Finding the biaxial strain in the (001) plane that gives CrS2 (Fd-3m) a wanted in-plane stress

The question is which biaxial strain in the (001) plane gives CrS2 (Fd-3m) an in-plane stress of -3.224 GPa, to within 0.300 GPa, and it is answered by PBEsol calculations in VASP 6.6.1. Here the available settings are -3, -1.5, +1.5 and +3 %, and results exist for no others.

The search opens with a run at -1.5 %, which gives -1.486 GPa. We know that more stretching needs more tensile stress. With the value so far too high, this tells us to continue with -3 %, and that run yields -3.266 GPa. This is within the tolerance, so the search ends here after two runs. An interpolation between the runs puts exactly -3.224 GPa at roughly -2.96 %.